The question is at which biaxial strain in the (0001) plane the volume per atom of SrCaF4 (R-3m) reaches 15.136 Å³, within 0.040 Å³. This is answered by calculations with PBEsol in GPAW 26.7.0. It should be kept in mind that calculations are possible at -1.5, 0, +1.5 and +3 % and at no other settings.

The first run, at +1.5 %, gives 14.866 Å³.

The value so far is too low. Since stretching a crystal usually gives it more volume, the next run uses +3 %, which gives 15.109 Å³.

This falls within the tolerance, so the search is complete after two runs.